Goal: a substitution energy of 2.90 eV, with a tolerance of 0.20 eV. Candidates: 17 point defects in crystals that contain nitrogen. Method: PET-OMAD-S in UPET, one crystal per run. Earlier calculations give the change in volume per atom of each candidate:

\begin{tabular}{lrrr}
\hline
candidate & crystal structure & defect & change in volume (\%) \\
\hline
Hf2Ti2CN3 & P4/mmm & Si-doped, cell of 32 atoms & 3.5 \\
ZrTiInN & P-6m2 & Cd-doped, cell of 32 atoms & -0.1 \\
ScAlN2 & C2/m & Si-doped, cell of 24 atoms & 0.2 \\
Ti3CN2 & P-3m1 & Hf-doped, cell of 24 atoms & 2.2 \\
GaAlN2 & P3m1 & Si-doped, cell of 36 atoms & -1.2 \\
ZrTi2N3 & Immm & Nb-doped, cell of 30 atoms & -0.9 \\
MoN & P6\_3/mmc & V-doped, cell of 32 atoms & -0.9 \\
Ti2AlN & P6\_3/mmc & In-doped, cell of 32 atoms & 1.1 \\
Ga4InN5 & R3m & Si-doped, cell of 30 atoms & -1.0 \\
Sc5InN6 & C2/m & S-doped, cell of 24 atoms & 4.2 \\
Al2Ga4P5N & C2 & Pb-doped, cell of 36 atoms & 2.2 \\
TaN & P-62m & Zr-doped, cell of 36 atoms & 0.5 \\
Hf5C2N3 & R-3m & P-doped, cell of 30 atoms & 3.4 \\
Hf2TiC2N & I4mm & Zr-doped, cell of 30 atoms & 0.3 \\
GaN & wurtzite & Sn-doped, cell of 36 atoms & 1.9 \\
Y2ScInN4 & C2/m & Mg-doped, cell of 32 atoms & -0.6 \\
Si3Ge3N8 & R-3m & Sb-doped, cell of 28 atoms & 4.4 \\
\hline
\end{tabular}

For point defects in crystals that contain nitrogen, a larger change in volume per atom has mostly come with a higher substitution energy in earlier results, and the choice uses this.

Starting with Si-doped Hf2Ti2CN3 gives 3.15 eV.

To bring the value down, the next candidate has a smaller change in volume per atom: P-doped Hf5C2N3 (3.4 %). It returns 2.91 eV.

That matches 2.90 eV within the tolerance, so this is the crystal.